Matching a desired surface energy across films with (110) faces

The aim is to identify one of 9 films with (110) faces with a surface energy of 2.052 J/m², accurate to 0.050 J/m², and PET-OMat-S calculations in UPET are carried out candidate by candidate. For each of the candidates, the mean nearest-neighbour distance has already been calculated in earlier work, and these values are collected in the table below.

```
candidate     crystal structure    film  mean nearest-neighbour distance (Å)
Fe3Si(110)                Fm-3m   3.9 Å                               2.3937
HfPd2(110)               I4/mmm   4.8 Å                               2.6621
VNiPt(110)                 Imm2  10.8 Å                               2.5382
Li3Ag(110)                Fm-3m   9.1 Å                               2.7487
VFe(110)              CsCl type   8.0 Å                               2.4072
FeRu2Si(110)            Heusler   6.3 Å                               2.5034
AlFe3(110)                Fm-3m   4.1 Å                               2.4039
Mo5As4(110)                I4/m  13.7 Å                               2.5271
Al(110)                     fcc  12.8 Å                               2.7945
```

Earlier results for films with (110) faces show that those with a larger mean nearest-neighbour distance mostly have a lower surface energy, and this trend guided the choice of candidates.

The search starts with FeRu2Si(110), for which the calculation gives 2.146 J/m². Because the last value is too high, VNiPt(110) is chosen next for its larger mean nearest-neighbour distance of 2.5382 Å, yielding 2.047 J/m². This crystal is therefore the one that was sought, and the search ended there.